Adjusting the biaxial strain in the (001) plane to set the band gap of CsBrF (I4/mmm)

Using GPAW with HSE06@PBE, we search for the biaxial strain in the (001) plane at which the band gap of CsBrF (I4/mmm) comes to 3.80 eV within 0.01 eV. All calculations start from structures that had already been relaxed with PBEsol. Runs are only possible at the following settings: -1.5, -0.75, 0, +0.75 and +1.5 %.

The first run, at 0 %, gives 3.84 eV.

Since the result is too high and the direction is not yet known, a second run at +0.75 % is needed. It yields 3.87 eV.

A linear estimate through the two most recent results points to about -1.00 %. At -0.75 %, the nearest setting available, we get 3.80 eV.

The result falls within the tolerance, which completes the search in three runs.